We look for the pressure at which ZnPbTe2 (R-3m) has a density of 7.76 g/cm³, within 0.01 g/cm³, using r2SCAN calculations in VASP. Calculations are available only at the following settings: 0, 0.5, 1 and 1.5 GPa.

We start at 0 GPa and obtain 7.61 g/cm³.

The value so far is too low. Since pressure raises the density, the next run moves to 1 GPa, which gives 7.76 g/cm³. This lies within the tolerance of the target, so the search ends after two runs.